## Selection by effective hole mass among crystals of four elements

From a set of 10 crystals of four elements, a crystal with an effective hole mass of 0.54 mₑ, within 0.07 mₑ, is to be found by successive SCAN calculations with VASP 6.6.1. All calculations were carried out on structures previously relaxed with r2SCAN.

The minimum direct gap of each candidate, as known from earlier calculations, is listed in the following table.

\begin{tabular}{lr}
\hline
candidate & minimum direct gap (eV) \\
\hline
Al4CdAs4Te (R3m) & 1.10 \\
LaScB2Se6 (R-3) & 2.11 \\
LuYTa2O8 (P2) & 4.88 \\
LaZrNO2 (I2\_12\_12\_1) & 2.87 \\
MgCdSn2P4 (I-4) & 1.19 \\
Zn7Te5SeS (Cm) & 1.33 \\
LaScB2S6 (R-3) & 2.42 \\
HfSiGe2O8 (C2/m) & 3.02 \\
LaScB2Te6 (R-3) & 1.39 \\
LaScB2O6 (R-3) & 5.32 \\
\hline
\end{tabular}

Earlier results for crystals of four elements show that a larger minimum direct gap mostly goes with a larger effective hole mass, and this trend is used to guide the choice of candidates.

Calculation of the first candidate, LaScB2S6, gives 0.73 mₑ. As the result is too high, LaScB2Se6 is calculated next, its minimum direct gap of 2.11 eV being smaller. It yields 0.56 mₑ. This crystal is therefore the one sought, and the search was ended after two runs.